The question is at which biaxial strain in the (001) plane the transverse speed of sound of TiMoN2 (Imm2) reaches 5.86 km/s, within 0.01 km/s. We answer it with PBEsol calculations in Quantum ESPRESSO 7.5. For this question, the choice is limited to -2.4, -1.6, -0.8 and 0 %, since those are the only settings at which runs are possible.

The first run, at -0.8 %, gives 5.90 km/s. The value is above the target. With only one point we cannot tell the direction, so we try -1.6 %, which gives 5.94 km/s.

The last two runs suggest, by a straight line, a setting of about 0.00 %. At 0 %, the closest available, the result is 5.84 km/s. Between the neighbouring settings -0.8 % and 0 % the result passes through the target of 5.86 km/s, but neither setting lands inside the tolerance. The best available is 0 %, giving 5.84 km/s. A straight-line estimate places the crossing near -0.27 %.

The runs described above are listed here in the order in which they were carried out.

```
strain (%)  transverse speed of sound (km/s)
-0.8                                    5.90
-1.6                                    5.94
0                                       5.84
```